Question: at which biaxial strain in the (010) plane does the strain normal to the plane of GeSnSb4Se8 (Cm) reach 0.7 %, within 0.1 %? Answered by calculations with PBEsol in VASP 6.6.1. Only the settings -3, -1.5, +1.5 and +3 % are available for calculation.

First result, at -1.5 %, is 0.3 %. The value is too low. Given that a crystal that is stretched in a plane usually gets thinner across it, the appropriate next setting is -3 %. The run with -3 % gives 0.7 %. This is close enough to the target, and the search ends here after two runs.